## Selecting from crystals that contain bromine by shear modulus

Which of 16 crystals that contain bromine has a shear modulus within 0.7 GPa of 5.2 GPa? Candidates are calculated one by one with PBE in SIESTA. For each candidate, the volume per atom from earlier calculations is given below.

```
candidate    structure  volume per atom (Å³)
Cs4I3Br          Im-3m                45.854
Li3AuBr4        I4/mmm                22.858
K4HBr3           Pm-3m                35.601
Tl3Br2Cl         P-6m2                37.678
Sc2BiBrO4       P4/mmm                18.794
NaLiBrCl           R3m                22.002
InCdS2Br          C2/m                25.110
Li4IBr3          Pm-3m                22.559
SrLi4S2Br2      P4/mmm                24.159
K4H3Br           Pm-3m                29.389
Li2IBr          P4/mmm                24.181
Ti4P2IBr         P-6m2                18.294
Cs2InSbBr6       Fm-3m                40.062
Na4Br3F          Pm-3m                24.815
KTlBr2           P-3m1                37.028
SrLi4Te2Br2     P4/mmm                30.434
```

The candidates are crystals that contain bromine. For such crystals that contain bromine, earlier results link a larger volume per atom with a lower shear modulus in most cases. The choice relies on this link.

The search starts with K4H3Br, which gives 9.0 GPa. Since the value is above the target, a crystal with a larger volume per atom is chosen next. This is SrLi4Te2Br2 (30.434 Å³), which gives 5.2 GPa. This crystal meets the target, which ends the search.